We look for the biaxial strain in the (001) plane that brings the volume per atom of TiTaO4 (P-42_1m) to 11.246 Å³ within 0.010 Å³, using r2SCAN in GPAW. Runs are possible at -2.25, -1.5, -0.75 and 0 %, and at no other setting.

The first run, at 0 %, gives 11.334 Å³. We know that stretching a crystal usually gives it more volume. With the current value too high, this points to -1.5 %, which yields 11.157 Å³. Through the last two results, a straight line hits the target near -0.75 %. At -0.75 %, the nearest setting we can use, we get 11.244 Å³. This matches the target 11.246 Å³ within the tolerance, so no further run is needed. The search uses three runs.